Task: find the strain along [110] under uniaxial stress at which the uniaxial stress of LaAlO3 (cubic perovskite) reaches -3.8 GPa, within 0.7 GPa. Each run calculates the uniaxial stress with PBE in VASP 6.6.1. The available settings are -2, -1, +1 and +2 %. Runs at other settings are not possible.

Starting at +1 %, the result is 3.2 GPa.

The current value is too high. Since more stretching needs more tensile stress, the next run uses -1 %, which gives -3.4 GPa.

The tolerance is met, which completes the search after two runs.